Finding the strain along [100] under uniaxial stress that gives Si3SnO8 (Cmmm) the wanted minimum direct gap

For Si3SnO8 (Cmmm), I look for the strain along [100] under uniaxial stress that brings the minimum direct gap to 2.83 eV, with a tolerance of 0.01 eV. Each run is a PBEsol calculation in CP2K 2026.2. The settings at which I am able to carry out runs are -1.2, 0, +1.2 and +2.4 %.

A run at 0 % comes first, and it yields 2.88 eV. The value so far is too high, but I do not yet know which way to go. A second run at −1.2 % gives 2.93 eV.

Fitting a straight line through the two latest runs, I estimate +1.2 %. At +1.2 %, the closest setting available, the value is 2.83 eV. This is within the tolerance, so the search ends here.